### Screening zinc vacancies in crystals that contain sulfur by defect formation energy

The aim is to find, among 10 zinc vacancies in crystals that contain sulfur, one with a defect formation energy of 3.51 eV, within 0.03 eV. Candidates are calculated one by one with MACE-MPA-0 in MACE 0.3.16.

From earlier calculations, the outward shift of the neighbours is known for every candidate:

| candidate | crystal structure | defect | mean outward shift of neighbours (Å) |
|---|---|---|---|
| ZnCdSeS | P3m1 | Zn vacancy, −1.5% biaxial strain in the (0001) plane, cell of 35 atoms | -0.060 |
| Zn3BeSeS3 | P3m1 | Zn vacancy (site 2 of 3), cell of 31 atoms | -0.071 |
| ZnAl2S4 | spinel | Zn vacancy, cell of 27 atoms | -0.017 |
| Zn3Cd2S5 | R3m | Zn vacancy (site 2 of 3), cell of 29 atoms | 0.080 |
| MgZn3HgS5 | R3m | Zn vacancy (site 1 of 3), cell of 29 atoms | 0.014 |
| Zn6SeS5 | P3m1 | Zn vacancy (site 4 of 6), cell of 35 atoms | 0.005 |
| Mg3Zn5Se4S4 | Pm | Zn vacancy (site 4 of 5), cell of 31 atoms | 0.000 |
| ZnCd3S4 | P-43m | Zn vacancy, cell of 31 atoms | -0.071 |
| Zn4CdSe4S | R3m | Zn vacancy (site 2 of 4), cell of 29 atoms | -0.095 |
| Zn2CdHgS4 | P3m1 | Zn vacancy (site 1 of 2), +2.4% biaxial strain in the (0001) plane, cell of 31 atoms | -0.020 |

Earlier results for zinc vacancies in crystals that contain sulfur suggest that a larger outward shift of the neighbours usually comes with a higher defect formation energy. The search uses this.

The search starts with the Zn vacancy in Zn6SeS5, which gives 3.65 eV. Above the target. The Zn vacancy in ZnCdSeS has a smaller outward shift of the neighbours, -0.060 Å, and gives 2.01 eV. A straight line through the last two results puts the target at an outward shift of the neighbours of about -0.001 Å. The Zn vacancy in Mg3Zn5Se4S4 comes nearest among those left, at 0.000 Å, and gives 3.07 eV. The search for 3.51 eV ends without a match. Results so far and the search rule point to an outward shift of the neighbours between 0.000 Å and 0.005 Å. None of the remaining candidates lies there. Of all three runs, the one for the Zn vacancy in Zn6SeS5 came closest, at 3.65 eV.